# Search among films with (11-20) faces for a given electron affinity

Calculations with HSE06@PBE in GPAW, one candidate at a time, look for an electron affinity of 3.430 eV within 0.100 eV among 12 films with (11-20) faces. Before these calculations, all structures were relaxed with PBE. Known band gaps of the candidates, taken from earlier calculations, are listed below.

```
candidate         crystal structure                     film  band gap (eV)
MgZnO2(11-20)                   R3m                    6.5 Å          3.696
Ca2ClF3(11-20)                  R3m                    7.8 Å          6.505
Y2SO2(11-20)                  P-3m1                    5.7 Å          3.226
Ga2S3(11-20)                   R-3c                    9.3 Å          1.478
GaInP2(11-20)                  P3m1                    6.1 Å          1.761
Zn2TeS(11-20)                   R3m                    8.2 Å          2.619
K4ZnP2(11-20)                  R-3m                    5.7 Å          1.118
BaSrF4(11-20)                  R-3m                    6.5 Å          7.172
MgHg2SeS2(11-20)               P3m1                    8.5 Å          2.033
GaIn2As3(11-20)                   –  11 Å, As at the surface          1.154
B2PN(11-20)                     R3m                    8.7 Å          1.191
ZnCdTeSe(11-20)                P3m1                    4.4 Å          3.109
```

The search is guided by earlier results for films with (11-20) faces: where the band gap is larger, the electron affinity is mostly smaller.

The first candidate, GaInP2(11-20), gives 4.187 eV. The value is above the target, so the next candidate has a larger band gap. This is Zn2TeS(11-20) (2.619 eV), which gives 3.428 eV. Close enough to 3.430 eV, so this is the crystal sought.